We are looking among 16 crystals that contain lithium for one with a density of 9.783 g/cm³, give or take 0.300 g/cm³. Candidates are calculated one by one with PBE in Quantum ESPRESSO 7.5.

Each candidate's mean atomic mass is known beforehand and is listed here.

| candidate | structure | mean atomic mass (u) |
|---|---|---|
| Li2NbF6 | P-31m | 24.5 |
| Li3Sb | Fm-3m | 35.6 |
| LiTaO3 | R-3 | 47.2 |
| LiH | rock salt | 4.0 |
| Li2PtH4 | I4/mmm | 30.4 |
| LiAgO | P6_3/mmc | 43.6 |
| LiAlAg2 | Pm-3m | 62.4 |
| CsLiCrO4 | F-43m | 36.5 |
| LiCuPd2 | Heusler | 70.8 |
| SrLi8MgB4O12 | P2/m | 15.5 |
| LiNbMoO6 | R3 | 32.4 |
| Li2InAg | F-43m | 59.1 |
| Li2AuBi | F-43m | 105.0 |
| LiNbS3 | R3c | 39.2 |
| LiZn2Ir | Heusler | 82.5 |
| LiNiClO6 | P312 | 21.9 |

Earlier work on crystals that contain lithium gives a useful rule of thumb: higher mean atomic mass, mostly higher density. That is what steers the next pick. For the first candidate, Li2PtH4, the density is 5.292 g/cm³. Too low. Next is LiCuPd2, whose mean atomic mass is higher at 70.8 u, and it gives 8.686 g/cm³. From the last two runs, a linear estimate suggests a mean atomic mass near 83.9 u. LiZn2Ir is closest among the rest at 82.5 u, and it comes out at 9.977 g/cm³. This crystal fits the requirement, which wraps up the search after three runs.